The aim is to find, among 15 crystals that contain zinc, a crystal whose longitudinal speed of sound is 5.12 km/s to within 0.06 km/s. Candidates were calculated one after another using Stillinger-Weber in LAMMPS.

Earlier calculations provide the volume per atom for every candidate, as given in the following table.

| candidate | structure | volume per atom (Å³) |
|---|---|---|
| Zn2Cd2SeS3 | R3m | 22.787 |
| Zn3Cd2Se2S3 | R3m | 22.742 |
| Zn5Cd2S7 | R3m | 21.129 |
| Zn2Cd2TeS3 | P3m1 | 24.206 |
| Zn3CdTe2Se2 | Fmm2 | 26.824 |
| Zn4CdTeS4 | R3m | 22.631 |
| Zn3Cd2TeSe4 | Imm2 | 25.749 |
| Zn2Cd3Te5 | R3m | 31.573 |
| ZnCd4HgSe5S | P1 | 26.406 |
| Zn4HgSe2S3 | R3m | 21.961 |
| ZnCd2HgSe4 | P-4m2 | 26.471 |
| Zn6Te4SeS | C222 | 25.987 |
| Zn2TeS | P3m1 | 24.280 |
| ZnS | zinc blende | 19.749 |
| Zn3Hg2S5 | R3m | 21.818 |

Earlier results for crystals that contain zinc show that those with a larger volume per atom mostly have a lower longitudinal speed of sound. This tendency guides the choice of the next candidate. The value obtained for Zn3Hg2S5, the starting candidate, is 4.62 km/s. As the result falls short of the target, the search moves to a smaller volume per atom. The next candidate, ZnS (19.749 Å³), yields 5.14 km/s. Since the value is within the tolerance, this crystal is identified as the one sought, and no further candidates need to be examined.